Among 8 crystals of space group P3m1 that contain tellurium, I looked for one with a band gap of 1.42 eV to within 0.06 eV. The calculations were done with G0W0@LDA in ABINIT, one candidate at a time. The crystal structures were relaxed beforehand with a different method, PBEsol.

The table below gives the known mean atomic mass of each candidate.

```
candidate   mean atomic mass (u)
MgCd2Te3                     105
Zn2TeSe                       84
Mg3Te2Se                      68
MgHgTe2                      120
Zn3Te2Se                      88
ZnCdTe2                      108
Mg2TeS                        52
MgCd2Te2Se                    97
```

Earlier results for crystals of space group P3m1 that contain tellurium show that those with a higher mean atomic mass mostly have a smaller band gap, so I used that to guide the choice.

The first calculation, for MgHgTe2, gave 0.68 eV. Too low, so the search moved to a lower mean atomic mass. The next candidate, MgCd2Te2Se with 97 u, gave 1.52 eV. From the two latest results, a straight line suggests a mean atomic mass of roughly 100 u. Among the remaining candidates, MgCd2Te3 is closest with 105 u. Its result was 1.80 eV. Against the rule of thumb, MgCd2Te3 took the result further from the target. So the mean atomic mass is only part of the picture, and the search continues. Since the result is above the target, I moved to a higher mean atomic mass and took ZnCdTe2 (108 u), which gave 1.43 eV. Since that is close enough to 1.42 eV, this crystal is the one the search was meant to find, and the search ends after four runs.